# Candidates among crystals that contain arsenic for a wanted minimum direct gap

Here is how I searched 10 crystals that contain arsenic for a minimum direct gap of 1.329 eV, within 0.060 eV. The runs used r2SCAN in GPAW 26.7.0, one candidate at a time. The structures were relaxed first, with PBEsol. These calculations used them as they were. The mean atomic mass is already known for every candidate. Here it is:

```
candidate         mean atomic mass (u)
Al2InAs3 (Imm2)                  65.59
Ga2AsP (P3m1)                    61.34
K4CdAs2 (R-3m)                   59.81
BAsO4 (I-4)                      24.95
AlGa2As2P (Imm2)                 57.87
ZnSnAs2 (I-42d)                  83.48
Ga4As3P (P-43m)                  66.83
AlIn3As2P2 (Cm)                  72.90
AlGa7Sb3As5 (Cm)                 78.43
Al2InAs2P (Cm)                   58.27
```

Earlier results help here. For crystals that contain arsenic, those with a higher mean atomic mass mostly show a smaller minimum direct gap. So the mean atomic mass guides the search. The first candidate was AlIn3As2P2. Its minimum direct gap came out at 1.107 eV. That falls short. A crystal with a lower mean atomic mass should help, so I ran Ga4As3P, whose mean atomic mass is 66.83 u. It gave 1.354 eV. This one fits, so I stopped here.